The problem is to find which of 9 films with (001) faces has an electron affinity of 3.9 eV, within 0.1 eV. The electron affinity is calculated with LDA in PySCF 2.15.1, for one candidate at a time. The geometries were not optimized anew: they had been relaxed beforehand with PBEsol. The table below lists the band gap of the candidates, as obtained in earlier calculations.

<table>
<tr><th>candidate</th><th>crystal structure</th><th>film</th><th>band gap (eV)</th></tr>
<tr><td>LiCl(001)</td><td>rock salt</td><td>12.8 Å</td><td>5.881</td></tr>
<tr><td>PbSe(001)</td><td>rock salt</td><td>12.2 Å</td><td>0.822</td></tr>
<tr><td>PbTe(001)</td><td>rock salt</td><td>9.7 Å</td><td>0.759</td></tr>
<tr><td>EuPb2S3(001)</td><td>–</td><td>9 Å, Pb at the surface</td><td>0.305</td></tr>
<tr><td>SnSe(001)</td><td>rock salt</td><td>8.9 Å</td><td>0.174</td></tr>
<tr><td>CsCl(001)</td><td>rock salt</td><td>3.5 Å</td><td>4.275</td></tr>
<tr><td>RuP4(001)</td><td>P-1</td><td>18.6 Å</td><td>0.374</td></tr>
<tr><td>KTlCl2(001)</td><td>–</td><td>12 Å, Tl at the surface</td><td>2.908</td></tr>
<tr><td>KCl(001)</td><td>–</td><td>12 Å, K at the surface</td><td>4.861</td></tr>
</table>

Earlier results for films with (001) faces show that those with a larger band gap mostly have a smaller electron affinity. This guides the choice of the next candidate.

For LiCl(001), the first candidate, the electron affinity is found to be 1.6 eV. As the result is too low, we proceed to KTlCl2(001), whose band gap of 2.908 eV is smaller. The calculation gives 2.7 eV. This is too low, so a crystal with a smaller band gap is taken next: PbSe(001), with a band gap of 0.822 eV. It gives 3.9 eV. The result matches the target of 3.9 eV within the tolerance, so this is the crystal we were looking for.